The goal is to find the strain along [111] under uniaxial stress at which the density of TaFePb2O6 (Fm-3m) comes to 9.320 g/cm³, give or take 0.006 g/cm³. The tool for this is SevenNet-l3i5, run in SevenNet. The calculations could be run only at 0, +1, +2 and +3 %.

At 0 %, the first calculation yields 9.428 g/cm³.

The result is too high. Basic physics says that stretching a crystal usually lowers its density. This makes +2 % the sensible next setting. It returns 9.354 g/cm³.

A straight line through the last two runs reaches the target at about +2.9 %. The nearest available setting is +3 %, which gives 9.317 g/cm³.

That counts as a match for 9.320 g/cm³. The search stops after three runs.